The task is to find, among 10 crystals of space group P-43m, one whose effective electron mass is 0.122 mₑ, within 0.030 mₑ. I calculate candidates one by one with PBE in VASP. Here is the band gap for each candidate, as known from earlier calculations.

```
candidate    band gap (eV)
Ga4As3P               0.48
NbCu3Se4              1.37
Mg4SnN4               0.51
Al4SbAs3              0.72
Si3As4                0.41
Li4Zn3CdAs4           0.34
Cu3AgCl4              0.43
MgZn3O4               1.27
NaAg3I4               1.81
Hf4Si3GeO16           4.59
```

The choice follows a trend from earlier results for crystals of space group P-43m: a larger band gap mostly comes with a larger effective electron mass.

My first calculation is for MgZn3O4 and gives 0.205 mₑ. That is too high, so I take a crystal with a smaller band gap next: Al4SbAs3, whose band gap is 0.72 eV. It gives 0.130 mₑ. This lies within the tolerance, so the search ends with this crystal after two runs.